It is asked at which biaxial strain in the (001) plane the volume per atom of Sc4Al2CuAg (P4/mmm) reaches 17.901 Å³, within 0.020 Å³. The question is answered by calculations with LDA in VASP 6.6.1. The settings open to calculation are restricted to -2, -1, 0, +1 and +2 %.

A first calculation is made at 0 %, giving 18.115 Å³.

Because the current result is too high and stretching a crystal usually gives it more volume, the search proceeds to −1 %. The value found there is 18.011 Å³.

From a straight line through the two most recent results, the target is expected at about −2.1 %. At −2 %, the closest setting available, 17.914 Å³ is obtained.

This value lies within the tolerance of the target, so the search is concluded after three runs.